**Finding the pressure that gives HfCo2 (cubic Laves) a chosen maximum zone-centre phonon frequency without LO shift**

The aim is to find the pressure at which the maximum zone-centre phonon frequency without LO shift of HfCo2 (cubic Laves) reaches 355 cm⁻¹, within 2 cm⁻¹. Calculations with LDA in VASP 6.6.1 are used to answer this. The choice is limited to 0, 3, 6, 9 and 12 GPa, because runs were possible only at these settings.

We start at 0 GPa, which gives 339 cm⁻¹. With the first run at the limit of the range and its value too low, only the settings on the far side were left to try. 6 GPa came next and gave 359 cm⁻¹. The target lies between the results at 0 GPa and 6 GPa, so the next run is at 3 GPa, between them. It gives 349 cm⁻¹. The target of 355 cm⁻¹ lies between the results for 3 GPa and 6 GPa, which are neighbours among the available settings. Neither result is within the tolerance, so the search found no matching setting. The nearest is 6 GPa at 359 cm⁻¹, and linear interpolation puts the target at about 4.8 GPa.